### Selecting one of the crystals of four elements by its effective hole mass

Which of 12 crystals of four elements has an effective hole mass of 0.21 mₑ, within 0.04 mₑ? The effective hole mass is calculated one candidate at a time with r2SCAN in VASP 6.6.1. For each candidate, the band gap from earlier calculations is shown in the table.

```
candidate	band gap (eV)
ScAu2BiO4 (P-3m1)	1.47
LaMnAsO (P4/nmm)	1.01
LaZrNO2 (I2_12_12_1)	2.66
LuCuSeS (I4_1md)	1.27
Li2MgSnSe4 (Pc)	2.38
InAg2BSe4 (I-4)	0.92
Hf2SiGeO8 (Imm2)	3.16
Ca2ZrSnS6 (P2_1/c)	1.01
BaCaTi2O6 (P4mm)	2.23
Zn7Hg2Te6S3 (Cm)	0.36
YSc2AlN4 (R-3m)	0.56
KScHf2O6 (I-42m)	3.61
```

Earlier results for crystals of four elements show that those with a larger band gap mostly have a larger effective hole mass. This guides the choice.

First candidate: InAg2BSe4. Result: 0.68 mₑ. The value is above the target, so we pick a smaller band gap. Zn7Hg2Te6S3 has 0.36 eV and gives 0.20 mₑ. This meets the target. Zn7Hg2Te6S3 gives 0.20 mₑ. The search took two runs.